For CoCuAg (Imm2), the pressure giving a Fermi velocity of 2.287 ×10⁵ m/s, to within 0.004 ×10⁵ m/s, was sought through a series of calculations with PBEsol in FLEUR. The runs were restricted to the following settings: 0, 3, 6 and 9 GPa.

The run at 0 GPa came first and gave 2.268 ×10⁵ m/s. The first run, at an extreme setting, had fallen short of the target. With only one direction open, 6 GPa came next. Its result was 2.318 ×10⁵ m/s. A linear estimate from the last two runs gave about 2.3 GPa, and the calculation was therefore made at 3 GPa, the nearest setting, yielding 2.288 ×10⁵ m/s. With this value inside the tolerance, the search was complete after three runs.